# Search over biaxial strain in the (001) plane for a target density of AlGa2N3 (Cmc2_1)

To find out which biaxial strain in the (001) plane brought the density of AlGa2N3 (Cmc2_1) to 5.281 g/cm³ (within 0.010 g/cm³), I did a series of calculations in VASP 6.6.1 with PBEsol. Runs were possible at -2.4, -1.6, -0.8 and 0 % and at no other settings.

The first run, at 0 %, gave 5.216 g/cm³. The result so far was too low, and stretching a crystal usually lowers its density. That pointed to −0.8 % as the next setting, which gave 5.279 g/cm³. That was within the tolerance of the target, so the search stopped there.